### Which of the crystals of four elements has the wanted maximum zone-centre phonon frequency without LO shift

Which of these 12 crystals of four elements has a maximum zone-centre phonon frequency without LO shift of 777.2 cm⁻¹, within 20.0 cm⁻¹? We find out by calculating one candidate after another with PBEsol in VASP. Here is the bulk modulus of each candidate, known from earlier calculations:

| candidate | structure | bulk modulus (GPa) |
|---|---|---|
| LuScTa2O8 | P2 | 163 |
| Al5CuWMo | P4/mmm | 160 |
| Na2NbSbO6 | R-3 | 147 |
| CaYSbS | P4/mmm | 60 |
| Al2CuAgSe4 | I-4 | 68 |
| AlGa2InSb4 | Pm | 50 |
| LiMgPdSn | F-43m | 83 |
| MgScGaO4 | Imma | 162 |
| GaIn2Sb2As | P3m1 | 49 |
| ScPb2SbO6 | P4/mmm | 158 |
| Cd4TeSe2S | Pm | 50 |
| AlGaCO | P3m1 | 127 |

The choice is guided by earlier results for crystals of four elements, in which a higher bulk modulus mostly meant a higher maximum zone-centre phonon frequency without LO shift.

We start with Al2CuAgSe4, which gives 361.2 cm⁻¹. The result is below the target, so we move to a higher bulk modulus. ScPb2SbO6 has 158 GPa and gives 787.7 cm⁻¹. That settles it. This crystal is the one looked for.